### Screening crystals that contain zinc for a target transverse speed of sound

Among 13 crystals that contain zinc, one with a transverse speed of sound of 2.505 km/s, within 0.040 km/s, is sought. Each candidate gets its own Stillinger-Weber calculation in LAMMPS 22 Jul 2025. Each candidate and its volume per atom, computed earlier:

```
candidate             volume per atom (Å³)
Zn2TeS (R3m)                         24.27
ZnHg3Te4 (Cm)                        32.29
ZnCd5SeS5 (P2)                       24.41
ZnCd3Te2S2 (Pm)                      27.85
Zn2TeSe (I-42d)                      25.60
Zn7Se5S2 (R3m)                       21.91
Zn3CdSeS3 (R3m)                      21.85
Zn5CdHg2Te8 (Pm)                     30.27
Zn7Se2S5 (I-4m2)                     20.74
Zn2CdHg5Se4S4 (Amm2)                 25.15
Zn3HgTe2Se2 (Pm)                     26.65
ZnCd2HgSe4 (Cm)                      26.49
Zn2Hg2SeS3 (Pmm2)                    23.12
```

For crystals that contain zinc, earlier calculations found a lower transverse speed of sound mostly where the volume per atom is larger. The next candidate is picked on that basis.

A first calculation for Zn2TeSe gives 2.418 km/s. That is below the target, so the next candidate should have a smaller volume per atom: Zn2CdHg5Se4S4, whose volume per atom is 25.15 Å³. It gives 1.920 km/s. For Zn2CdHg5Se4S4 the value moved away from the target, against the rule of thumb. The volume per atom alone does not decide, and the search continues. To raise the result, the next crystal has a smaller volume per atom: Zn7Se2S5, at 20.74 Å³. Its calculation gives 2.523 km/s. Found after three runs: this crystal is within the tolerance of the target value.